The question is which of 8 crystals of space group I4_1/amd has a density of 4.72 g/cm³, within 0.20 g/cm³. The density is calculated for one candidate at a time with WC in GPAW.

Here is the mean atomic mass of each candidate, known beforehand.

```
candidate  mean atomic mass (u)
HfO2                         70
Sb                          122
SrCu2O2                      49
Cu2PbO2                      73
SnO2                         50
LiSbS2                       48
LiInO2                       38
TiO2                         27
```

Among crystals of space group I4_1/amd, the mean atomic mass and the density have mostly risen together in earlier results: where the mean atomic mass is higher, the density is usually higher. The search uses this as a guide. First candidate: HfO2, with a density of 8.32 g/cm³. Since the value is too high, a lower mean atomic mass is needed. TiO2 has 27 u and gives 3.88 g/cm³. A linear estimate from the last two results gives a mean atomic mass of about 35 u. The closest remaining candidate is LiInO2 (38 u). Its result is 5.83 g/cm³. Summary after three runs: the search found no crystal. With 4.72 g/cm³ as the target, the search rule and the results in hand place the wanted mean atomic mass between 27 u and 38 u, and no remaining candidate has a value there. The closest result was 3.88 g/cm³, for TiO2.